A search among crystals of space group Cm for a prescribed maximum zone-centre phonon frequency without LO shift

Which of 9 crystals of space group Cm has a maximum zone-centre phonon frequency without LO shift of 648 cm⁻¹, within 20 cm⁻¹? To answer this, the maximum zone-centre phonon frequency without LO shift is calculated candidate by candidate at the PET-MAD-S 1.6 level using UPET 0.3.1. The bulk modulus of each candidate, known from earlier calculations, is listed below.

| candidate | bulk modulus (GPa) |
|---|---|
| TaNb2C3 | 230 |
| Ti4TaW3C4 | 225 |
| Mg2Cd3Te4S | 40 |
| Zr4HfV2N7 | 224 |
| TaWMoP3 | 202 |
| TaNbSbAs | 145 |
| In6Sb5As | 45 |
| Ta5NbC3 | 246 |
| Si4Ge4PbC | 83 |

In the case of crystals of space group Cm, earlier work shows that a higher bulk modulus is largely associated with a higher maximum zone-centre phonon frequency without LO shift, and the search is steered accordingly.

We begin with TaNb2C3, for which the maximum zone-centre phonon frequency without LO shift is 572 cm⁻¹.

With the value too low, a higher bulk modulus is sought, and Ta5NbC3 (246 GPa) is selected. It returns 645 cm⁻¹.

The target is reproduced within the tolerance, and this crystal is accordingly selected.